Calculations with r2SCAN, carried out in VASP 6.6.1, are used to find the pressure that brings the volume per atom of Ga2In6Te7S (Amm2) to 31.272 Å³, within 0.200 Å³. Of all possible settings, only 0, 1, 2 and 3 GPa are covered by calculations.

The first run, at 3 GPa, gives 28.148 Å³. Given that pressure lowers the volume per atom, and that the present result is too low, the search continues with 1 GPa. The value there is 30.119 Å³. A straight line through the last two runs reaches the target at about -0.2 GPa. The nearest available setting is 0 GPa, which gives 31.305 Å³. That result meets the target of 31.272 Å³ within the tolerance, so no further runs are needed.